The aim is to find, among 14 crystals that contain indium, a crystal with a band gap of 1.04 eV, accepted within 0.05 eV. Each candidate is calculated separately with PBEsol, using CP2K. The calculations start from structures that were relaxed earlier with PBE.

The mean atomic mass of each candidate is already known and is listed below.

| candidate | structure | mean atomic mass (u) |
|---|---|---|
| InAg7O4 | C2/m | 77.8 |
| Al7InN8 | P3m1 | 26.0 |
| Y2Sc2InN5 | I4/mmm | 45.3 |
| In3Ag5O4 | Pm | 79.0 |
| Sc2InN3 | Immm | 41.1 |
| Sc2Hf2InN5 | R-3m | 63.2 |
| AlInAsP | Pmm2 | 61.9 |
| In2Pt10CS | Pmmm | 158.9 |
| In3Pt3Sn2 | Pmm2 | 145.9 |
| Al3InB2N6 | P3m1 | 25.1 |
| In2B | Pnnm | 80.1 |
| LiInTe2 | I-42d | 94.2 |
| In2O3 | R-3c | 55.5 |
| YSc2Al2InN6 | C2 | 36.0 |

The choice of candidates is guided by earlier results for crystals that contain indium: there, a higher mean atomic mass mostly comes with a smaller band gap.

The first crystal to be calculated is In2B, and the result is 0.00 eV.

The last result falls short of the target, so Al3InB2N6 is calculated next, with a lower mean atomic mass of 25.1 u. It gives 1.00 eV.

The search is complete after two runs, because this crystal matches the target within the tolerance.